The aim is to find the strain along [100] under uniaxial stress that brings the uniaxial stress of Al6Cu2Rh (C2/m) to -1.105 GPa, to within 0.200 GPa. Calculations use PET-OMat-S in UPET 0.3.1. Runs can only be done at -2, -1, +1 and +2 %.

First, at -2 %: -2.481 GPa. It is known that more stretching needs more tensile stress. As the current value is too low, the search moves to +1 % and obtains 1.173 GPa. From a straight line through the two latest results, the target should lie near -0.9 %. The closest setting, -1 %, gives -1.208 GPa. The target of -1.105 GPa is thus met within the tolerance after three runs.